In this example, the question is which of 12 crystals that contain niobium has a Debye temperature of 352.9 K, within 20.0 K. We calculate the Debye temperature for one candidate at a time, using PET-OMAD-S in UPET. Earlier calculations give the volume per atom of each candidate, listed in the table below.

| candidate | structure | volume per atom (Å³) |
|---|---|---|
| TaNbW2 | P4/mmm | 16.529 |
| ZrNb7N8 | C2/m | 10.672 |
| HfNbC2 | I4_1/amd | 11.565 |
| NbWMo2 | P2/m | 15.905 |
| TiNbSi4 | F222 | 14.126 |
| Nb3W | Fm-3m | 17.008 |
| NbCu3Se4 | I-42m | 21.128 |
| TaNbW2C2N2 | Pmm2 | 10.497 |
| TiNbMo2 | Imm2 | 15.882 |
| Nb3Mo | Fm-3m | 16.871 |
| K2TaNbO6 | Fm-3m | 12.672 |
| TiNbAlC | P-6m2 | 13.919 |

Since earlier results for crystals that contain niobium show that a larger volume per atom mostly comes with a lower Debye temperature, the volume per atom gives us a hint about where to look.

First on the list is TiNbAlC, which gives a Debye temperature of 605.9 K. The value lies above the target. A crystal with a larger volume per atom is therefore next: Nb3W, whose volume per atom is 17.008 Å³. It gives 229.2 K. Next, we draw a straight line through the last two results. It meets the target near a volume per atom of 15.994 Å³, so we take NbWMo2, the closest remaining candidate at 15.905 Å³, and get 354.3 K. Here we have found the crystal we wanted, after three runs.